## Adjusting biaxial strain in the (0001) plane to reach a target volume per atom in GaIn3Se3S (P3m1)

Target for this search: a volume per atom of 26.87 Å³ for GaIn3Se3S (P3m1), within 0.04 Å³, set by choosing the biaxial strain in the (0001) plane. The runs are done with PBE+D3(BJ) in GPAW. The available settings are -1, -0.5, 0, +0.5 and +1 %, and runs at settings in between are not possible.

Starting at 0 %, the calculation gives 27.22 Å³. The value so far is too high. Because stretching a crystal usually gives it more volume, the next run uses -1 %, which gives 26.85 Å³. Being within the tolerance, this result concludes the search.